**Search over share of Ga replaced by Al for a chosen density in NbGa3 (I4/mmm)**

The density of NbGa3 (I4/mmm) is to be brought to 5.02 g/cm³ (tolerance 0.20 g/cm³) by varying the share of Ga replaced by Al. Each run uses PBE in VASP. The calculations can be done at 0, 16.7, 66.7, 83.3 and 100 % and at no other settings.

The first calculation, at 100 %, yields 4.51 g/cm³. The starting setting was the end of the available range, and its value was too low. The search can move in one direction only. Next: 66.7 %, giving 5.66 g/cm³.

Straight-line estimate: 85 %. Next run at the nearest available setting, 83.3 %. Result 5.08 g/cm³. The target was 5.02 g/cm³, and this result is within tolerance. Done.